## Identifying a crystal with a target longitudinal speed of sound among crystals that contain lead

The task was to identify which of 10 crystals that contain lead has a longitudinal speed of sound of 3.36 km/s within 0.03 km/s. The longitudinal speed of sound was computed successively for individual candidates with rev-vdW-DF2 in CP2K 2026.2. Earlier calculations provide the mean nearest-neighbour distance for all candidates, as summarised below.

```
candidate	structure	mean nearest-neighbour distance (Å)
Pb2TeS	P4/mmm	3.1821
PdPb	NiAs type	2.8479
Si3Ge5Pb2	I-4m2	2.5282
Pb4Te3S	Pm-3m	3.2439
PbTe	rock salt	3.3009
PtPb	NiAs type	2.8434
Pd3Pb	Cu3Au type	2.9089
CdPbS2	C2/m	2.7468
Sn2Pb2TeSe2S	P4/mmm	3.0410
IrPb	NiAs type	2.8150
```

Among crystals that contain lead, a larger mean nearest-neighbour distance has mostly been found together with a lower longitudinal speed of sound in earlier results, and the selection of candidates was guided accordingly.

1. The first candidate, PtPb, gives a longitudinal speed of sound of 3.08 km/s.
2. As the result falls short of the target, we turned to a crystal with a smaller mean nearest-neighbour distance, namely CdPbS2 (2.7468 Å), which yields 3.82 km/s.
3. A straight line through the two most recent results meets the target at a mean nearest-neighbour distance near 2.8068 Å. The nearest remaining candidate, IrPb with 2.8150 Å, gives 3.37 km/s.

This agrees with the target of 3.36 km/s within the tolerance, so this crystal is the one sought, identified after three runs.